## A hunt through crystals of space group R-3m that contain oxygen for a given longitudinal speed of sound

Candidate by candidate, PBEsol calculations in VASP test 10 crystals of space group R-3m that contain oxygen for a longitudinal speed of sound within 0.1 km/s of 3.8 km/s.

Each candidate's volume per atom comes from earlier calculations and appears in the table below.

```
candidate,volume per atom (Å³)
MgZn3Ge2O8,10.303
Cs2Sn2O3,25.536
Cs2HgS2O6,17.753
Ba2CuIO2,26.831
ScAuO2,13.597
CuBiO2,17.084
Sr3V2O8,13.871
Ga3InCd2O8,12.063
Cs2MgS2O6,16.591
InOF,11.860
```

Earlier data on crystals of space group R-3m that contain oxygen suggest that the volume per atom and the longitudinal speed of sound move apart: a larger volume per atom mostly comes with a lower longitudinal speed of sound. The choice of candidates follows this. For Ga3InCd2O8, the first candidate, the calculation returns 5.9 km/s. Too high. We turn to Cs2HgS2O6, whose volume per atom is larger at 17.753 Å³, and obtain 3.0 km/s. A linear estimate from the last two results points to a volume per atom near 16.183 Å³. The closest candidate left is Cs2MgS2O6, at 16.591 Å³, which yields 3.8 km/s. With that, the search finds its crystal and ends.